### Progress on matching a set formation energy among crystals that contain manganese

Using PBEsol in Quantum ESPRESSO 7.5, we searched among 11 crystals that contain manganese for one whose formation energy is −1.4770 eV/atom, allowing a deviation of 0.1000 eV/atom, and calculated the candidates one by one. For each candidate we already had the mean atomic mass, as shown in the following table.

```
candidate            mean atomic mass (u)
MnPb2O4 (I4/mmm)                     76.2
Mn2Fe2CoNi (P4mm)                    56.5
Mn6GeSnC2 (P4/mmm)                   54.5
Nb2MnB2 (P4/mbm)                     52.5
Mn3Cd3O8 (C2/m)                      45.0
ZrMnCu2 (P4mm)                       68.3
La2Ti3MnO10 (I-4m2)                  39.8
Li2MnF6 (P-3m1)                      20.3
MnPbAsP (P3m1)                       92.0
Mn2CoNiSi2 (P-6m2)                   47.3
Mn2Ni4PdPt (Pmmm)                    80.8
```

Within crystals that contain manganese, earlier results show the mean atomic mass and the formation energy rising together for the most part, with a higher mean atomic mass mostly meaning a higher formation energy, and this informed the order of the search. The first candidate was La2Ti3MnO10, whose formation energy came out as −3.1070 eV/atom. This is too low, so we turned next to a crystal with a higher mean atomic mass, namely ZrMnCu2, whose mean atomic mass is 68.3 u. It gave 0.0714 eV/atom. A straight line through the last two results puts the target at a mean atomic mass of about 54.4 u. Of the remaining candidates, Mn6GeSnC2 comes nearest with 54.5 u, and it gave −0.1322 eV/atom. That was higher than wanted, so the search continued with Mn3Cd3O8, which has a lower mean atomic mass at 45.0 u. Its result was −1.4364 eV/atom. This is the crystal that was sought, so the search ended here after four runs.